This section determines the biaxial strain in the plane normal to [111] that gives Na2S (antifluorite) a pressure of 1.1 GPa, within 0.1 GPa, from PBE calculations in the unnamed code. The available settings are limited to -2.5, -2.08, -0.42, +0.42, +0.83, +1.25, +1.67, +2.08 and +2.5 %.

At +0.42 %, the first calculation yields -0.2 GPa. So far the result is too low. From physics, stretching a crystal lowers the pressure in it. This points to -2.08 %, and the run gives 0.9 GPa. The last two runs define a straight line that meets the target at about -2.53 %. We therefore calculate at -2.5 %, the nearest option, which gives 1.1 GPa. This lies within the tolerance of the target, and the search ends here.